Screening of films with (100) faces that contain silicon for a given work function

Among 12 films with (100) faces that contain silicon, one with a work function of 4.483 eV (tolerance 0.060 eV) is sought. Candidates are calculated one by one using PBEsol in the unnamed plane-wave code.

Starting point: mean nearest-neighbour distance per candidate, from earlier calculations.

```
candidate            crystal structure                     film  mean nearest-neighbour distance (Å)
ThCu2Si2(100)                   I4/mmm                    6.1 Å                                2.489
Mg2SiSnN4(100)                     I-4                    7.1 Å                                1.855
YMnSi(100)                      P4/nmm                    7.8 Å                                2.480
Ni2SiGe(100)                         –   9 Å, Ge at the surface                                2.329
Hf2Si(100)                           –  10 Å, Hf at the surface                                2.678
Zr2WSi2(100)                    P4/mbm                    6.7 Å                                2.577
TaW2Si6(100)                      C2/m                    4.0 Å                                2.427
Co3PdRu3Si3Ge2(100)                  –  14 Å, Pd at the surface                                2.338
TiSi(100)                         Pnma                    9.7 Å                                2.442
HfSi2Ge2SnN8(100)                    –  14 Å, Hf at the surface                                1.807
W2MoSi6(100)                      C2/m                   11.7 Å                                2.548
ZrHfSi2(100)                    Pmn2_1                    3.8 Å                                2.555
```

In earlier results for films with (100) faces that contain silicon, mean nearest-neighbour distances and work functions mostly moved in opposite directions: a larger mean nearest-neighbour distance, a smaller work function. This trend guides the selection here.

Run 1: Mg2SiSnN4(100), 5.405 eV. This is too high, so a crystal with a larger mean nearest-neighbour distance is next: Co3PdRu3Si3Ge2(100), with 2.338 Å. It gives 4.505 eV. The value agrees with 4.483 eV within tolerance, which identifies this crystal as the one being searched for.